Target: a density of 5.772 g/cm³ for Y3Sc2InN6 (Cm), to within 0.020 g/cm³. Variable: biaxial strain in the (001) plane. Calculations: SevenNet-l3i5, SevenNet. Calculations are available only at -2, -1, 0, +1 and +2 %.

Starting at +1 %, the value obtained is 5.607 g/cm³. It is known that stretching a crystal usually lowers its density. As the value so far is too low, the search continued with 0 %. The result was 5.684 g/cm³. A straight line through the last two results puts the target near −1.1 %. At −1 %, the nearest setting available, the value is 5.761 g/cm³. This is within the tolerance of the target, and the search ends.